Which of 16 aluminium vacancies in crystals that contain arsenic has a defect formation energy of 3.644 eV, within 0.040 eV? Candidates are calculated one at a time with PBE in GPAW 26.7.0.

The following table gives the outward shift of the neighbours of every candidate. These values come from earlier calculations.

```
candidate,crystal structure,defect,mean outward shift of neighbours (Å)
AlInAsP,R3m,"Al vacancy, cell of 27 atoms",-0.11
Al4BAs5,R3m,"Al vacancy (site 4 of 4), cell of 29 atoms",-0.26
Al8GaInAs10,Cm,"Al vacancy (site 3 of 8), cell of 39 atoms",-0.13
AlGaIn2As4,Pmm2,"Al vacancy, cell of 31 atoms",-0.21
GaAlAs2,P-4m2,"Al vacancy, cell of 31 atoms",-0.16
Al4GaAs5,Imm2,"Al vacancy (site 1 of 2), cell of 29 atoms",-0.18
Al3Ga3SbAs5,P3m1,"Al vacancy (site 2 of 3), cell of 35 atoms",-0.20
Al2In4AsP5,Pm,"Al vacancy (next to 4 P), cell of 23 atoms",0.38
Al8AsP7,Pmm2,"Al vacancy (site 5 of 6), cell of 31 atoms",0.39
Al3As2P,Cm,"Al vacancy (site 4 of 6), cell of 35 atoms",-0.10
Al2BAs3,P3m1,"Al vacancy (site 2 of 2), cell of 23 atoms",-0.21
AlGa2As3,Pm,"Al vacancy (site 2 of 2), cell of 23 atoms",-0.13
Al2AsP,P-4m2,"Al vacancy, cell of 31 atoms",-0.07
Al3Ga4As7,Cm,"Al vacancy (site 1 of 3), cell of 41 atoms",-0.22
Al5As4P,R3m,"Al vacancy (site 5 of 5), cell of 29 atoms",-0.14
Al8As5P3,Cm,"Al vacancy (site 5 of 8), cell of 31 atoms",0.05
```

Among aluminium vacancies in crystals that contain arsenic, a larger outward shift of the neighbours has mostly gone together with a higher defect formation energy in earlier results, and the choice was made accordingly. The search begins with the Al vacancy in Al3As2P, which gives 4.265 eV. The result is too high, so a crystal with a smaller outward shift of the neighbours is chosen next: the Al vacancy in Al4BAs5, with -0.26 Å. It gives 3.413 eV. From the last two results, a linear estimate gives roughly -0.22 Å for the outward shift of the neighbours. The candidate left that comes nearest is the Al vacancy in Al3Ga4As7 (-0.22 Å). It gives 3.646 eV. The search ends here, as this crystal fits the target. In total, three runs were made.